### The maximum atomic spin moment of crystals of space group Pnnm: a search for a target value

The task is to find, among 10 crystals of space group Pnnm, one whose maximum atomic spin moment equals 7.1 μB within 0.2 μB. Calculations with PBE+U in VASP are done one candidate at a time.

The table below gives the volume per atom of each candidate, taken from earlier calculations.

```json
[
  {"candidate": "EuFe4Sn2", "volume per atom (Å³)": 18.5},
  {"candidate": "Sr2GdAu2", "volume per atom (Å³)": 30.4},
  {"candidate": "NaCoS2O8", "volume per atom (Å³)": 13.2},
  {"candidate": "Rb2Ni6O7", "volume per atom (Å³)": 13.0},
  {"candidate": "Al2Ni3O6", "volume per atom (Å³)": 10.9},
  {"candidate": "Na2LiVO3", "volume per atom (Å³)": 13.5},
  {"candidate": "K2Fe6O7", "volume per atom (Å³)": 14.3},
  {"candidate": "Gd3Pt8Sn3", "volume per atom (Å³)": 20.2},
  {"candidate": "Li4MnB2O6", "volume per atom (Å³)": 9.6},
  {"candidate": "V3InO8", "volume per atom (Å³)": 13.5}
]
```

Among crystals of space group Pnnm, a larger volume per atom mostly goes with a larger maximum atomic spin moment. We use this to guide the search. The starting candidate is EuFe4Sn2. The value obtained is 6.8 μB. The value is too low. A larger volume per atom is called for, so Gd3Pt8Sn3 comes next (20.2 Å³). The result is 6.9 μB. The search is complete after two runs. This is the crystal sought.